Finding a crystal with a chosen formation energy among crystals that contain sodium

This search looks among 13 crystals that contain sodium for one whose formation energy is −1.0244 eV/atom within 0.1000 eV/atom, calculating candidates one by one with PBE in SIESTA.

The candidates and their volumes per atom, known from earlier calculations, are listed below.

| candidate | structure | volume per atom (Å³) |
|---|---|---|
| KNaTaNbO6 | Pmmm | 12.852 |
| Na6ZnGa2 | C2/m | 27.005 |
| NaCuBrCl | R3m | 21.871 |
| NaLiSn4O6 | P-3m1 | 15.786 |
| Na2MnCl4 | Pbam | 23.440 |
| Na5In3O4 | Fmmm | 18.088 |
| NaO | P-62m | 12.926 |
| Na2SO4 | Fddd | 13.079 |
| NaAlMo2O8 | P2 | 11.245 |
| NaAgBrCl | R3m | 24.711 |
| NaPdPtSb | P3m1 | 21.441 |
| NaLiMgC2O6 | R3 | 10.575 |
| NaYO2 | R-3m | 14.236 |

The choice of candidates was guided by earlier results for crystals that contain sodium, in which a larger volume per atom mostly came with a higher formation energy.

The first calculation, for NaAlMo2O8, yields −2.1955 eV/atom. With the result too low, the search moves to NaPdPtSb, whose volume per atom of 21.441 Å³ is larger, and obtains −0.1232 eV/atom. A straight line through the last two results puts the target at a volume per atom of about 17.007 Å³. Of the remaining candidates, Na5In3O4 comes closest (18.088 Å³), and it gives −0.9595 eV/atom. Its value matches the target of −1.0244 eV/atom within the tolerance, so this crystal is the one the search was looking for.